Using SevenNet-l3i5 in SevenNet, the pressure is varied until the lattice parameter a of Zr2HfSiC4 (P3m1) lies within 0.0090 Å of 3.3946 Å. Runs are possible at 0, 2.5, 5 and 10 GPa only, so the answer has to be one of these settings.

The first run, at 2.5 GPa, gives 3.4418 Å. So far the result is too high, and because pressure usually shortens the lattice parameters, the search moves to 5 GPa. There the calculation gives 3.4193 Å.

Drawing a straight line through the last two results puts the target at about 7.7 GPa. Of the available settings, 10 GPa is nearest, and it gives 3.3746 Å. Since the target of 3.3946 Å falls between the results for 5 GPa and 10 GPa, and no setting lies between these two, no run can meet the tolerance. Setting 10 GPa gives the closest value, 3.3746 Å. Interpolating linearly, the target would be reached at about 7.8 GPa.

For reference, each run described above appears in the following table, in order of execution.

```
pressure (GPa)   a (Å)
2.5             3.4418
5               3.4193
10              3.3746
```